### Determination of the biaxial strain in the (0001) plane at which AlInP2 (P3m1) attains a target mean nearest-neighbour distance

For AlInP2 (P3m1), the biaxial strain in the (0001) plane giving a mean nearest-neighbour distance of 2.438 Å, with a tolerance of 0.001 Å, was searched for. The calculations were carried out at the PBE+D3 level using Quantum ESPRESSO. No runs can be carried out except at -0.5, 0, +0.5 and +1 %.

The starting point was 0 %, for which 2.434 Å was found. A value that is too low has been obtained up to this point. Since stretching a crystal usually moves its atoms apart, the setting +0.5 % is selected next, and the result is 2.438 Å. The tolerance is met, and the search is concluded with two runs in total.